Target: a mean nearest-neighbour distance of 3.030 Å for Bi2Te2S (R-3m), within 0.001 Å. Variable: biaxial strain in the (0001) plane. Method: PBE+D3(BJ) in CP2K. Runs are available only at -0.8, 0, +0.8 and +1.6 %.

At 0 % the result is 3.022 Å. The value is too low. Since stretching a crystal usually moves its atoms apart, the next setting is +0.8 %, which gives 3.030 Å. The target is 3.030 Å, and this result is within tolerance. The search ends after two runs.